Target: a band gap of 1.6 eV, with a tolerance of 0.1 eV, from a pool of 10 crystals of space group Cm that contain nitrogen. We calculate candidates one by one with LAK in VASP 6.6.1. The crystal structures were relaxed beforehand with r2SCAN, a different method from the one used here.

Listed below is the known mean atomic mass for each of the candidates.

```json
[
  {"candidate": "Al4AsN3", "mean atomic mass (u)": 28},
  {"candidate": "B6AsN5", "mean atomic mass (u)": 17},
  {"candidate": "Ga6AsN5", "mean atomic mass (u)": 47},
  {"candidate": "AlGaAsN", "mean atomic mass (u)": 46},
  {"candidate": "In6AsN5", "mean atomic mass (u)": 69},
  {"candidate": "WMo3N2", "mean atomic mass (u)": 83},
  {"candidate": "Sc3Al2InN6", "mean atomic mass (u)": 32},
  {"candidate": "Al3InN4", "mean atomic mass (u)": 31},
  {"candidate": "In3SbAsN", "mean atomic mass (u)": 93},
  {"candidate": "Al6AsN5", "mean atomic mass (u)": 26}
]
```

Among crystals of space group Cm that contain nitrogen, a higher mean atomic mass has mostly gone with a smaller band gap in earlier results. That guides which candidate we try.

The first candidate is Sc3Al2InN6, and its band gap comes out as 1.9 eV. Too high, which points to a higher mean atomic mass. Ga6AsN5, at 47 u, gives 0.0 eV. Too low. We move to a lower mean atomic mass and take AlGaAsN, with 46 u, which gives 0.0 eV. Look at the interval first. The rule and the results put the wanted mean atomic mass between 32 u and 46 u. Then look at what is still untried: none of it lands in that interval. That leaves Sc3Al2InN6 as the closest result, at 1.9 eV, after three runs.